Searching crystals that contain vanadium for a given formation energy

We look among 11 crystals that contain vanadium for one whose formation energy is -0.3605 eV/atom, to within 0.0300 eV/atom. Each candidate is calculated separately with MS-PBEl in VASP 6.6.1. For every candidate, the mean nearest-neighbour distance is available from earlier calculations. They are listed below.

| candidate | structure | mean nearest-neighbour distance (Å) |
|---|---|---|
| VW2N3 | R32 | 2.14 |
| V6SnPb | Pm-3 | 2.54 |
| VMo2N3 | R32 | 2.13 |
| V2In | I4/mmm | 2.64 |
| V3Mo | Fm-3m | 2.62 |
| V3WSi2C2 | P3m1 | 2.18 |
| V2Sn | I4/mmm | 2.64 |
| Ta2VN3 | R32 | 2.17 |
| V2GaC | R-3m | 2.19 |
| V2Al | I4/mmm | 2.58 |
| NbVN2 | P3m1 | 1.91 |

Among crystals that contain vanadium, a larger mean nearest-neighbour distance has mostly gone with a higher formation energy in earlier results, so the search uses that. We start with V2Sn, which gives -0.1444 eV/atom. Too high. So next a crystal with a smaller mean nearest-neighbour distance: V6SnPb, whose mean nearest-neighbour distance is 2.54 Å. It gives -0.0023 eV/atom. V6SnPb moves us away from the target instead of toward it. The mean nearest-neighbour distance alone does not settle it. We go on searching. Since that is too high, we pick a crystal with a smaller mean nearest-neighbour distance, namely V3WSi2C2 at 2.18 Å. It gives -0.3695 eV/atom. That settles it. This crystal is the one looked for.